Search over strain along [1-100] under uniaxial stress for a target uniaxial stress in In8TeSe4S3 (P3m1)

The aim is to determine the strain along [1-100] under uniaxial stress for which In8TeSe4S3 (P3m1) attains a uniaxial stress of 0.6 GPa, within a tolerance of 0.1 GPa. The calculations are carried out in VASP with r2SCAN+D3(BJ). Calculations are available only at the following settings: -2, -1, +1 and +2 %.

The initial setting is -2 %, and the corresponding result is -1.2 GPa. So far the result is too low. It is known that more stretching needs more tensile stress. The search therefore moves to -1 %, which yields -0.6 GPa. Linear estimation from the two latest results suggests a setting of about +1.0 %. The nearest one available, +1 %, returns 0.6 GPa. The deviation from the target is within the tolerance, and the search stops here.